This entry determines, by HSE06 calculations in VASP 6.6.1, the biaxial strain in the (0001) plane at which CuScO2 (R-3m) attains a density of 4.24 g/cm³ within 0.01 g/cm³. For this question I am restricted to runs at 0, +1.5, +3 and +4.5 %.

The run at +1.5 % comes first and gives 4.43 g/cm³.

I next try +3 %, because the current value is too high and stretching a crystal usually lowers its density. The run gives 4.34 g/cm³.

Drawing a straight line through the two latest results, I expect the target at roughly +4.7 %. The nearest setting I can use is +4.5 %. It gives 4.24 g/cm³.

This result lies close enough to 4.24 g/cm³, and the search ends after three runs.